The goal is a band gap of 1.182 eV for SiGe (zinc blende), within 0.050 eV. We look for the thickness of a hydrogen-capped film with (110) faces that gives it. The runs use r2SCAN in the unnamed code. Nothing between the listed points is computed. The available settings are 3.9, 7.9, 11.8 and 15.7 Å.

The search begins at 15.7 Å, which gives 1.096 eV. At the extreme setting used first, the computed value is too low. The remaining settings lie on a single side, and 7.9 Å is taken next. It gives 1.479 eV. The runs at 7.9 Å and 15.7 Å enclose the target. So 11.8 Å, lying between them, comes next. It gives 1.214 eV. That result falls inside the tolerance. The search ends here, with three runs in total.